For InNi3Cu3Bi (Pm), the biaxial strain in the (001) plane yielding a density of 10.54 g/cm³ to within 0.01 g/cm³ is sought. PBEsol calculations with VASP 6.6.1 are used for this purpose. The search was confined to the discrete settings -0.5, 0, +0.5 and +1 %.

An initial run at 0 % yields 10.49 g/cm³. -0.5 % was tried next, because the value so far was too low and stretching a crystal usually lowers its density. It gave 10.54 g/cm³. The tolerance is therefore satisfied, and the search was completed after two runs.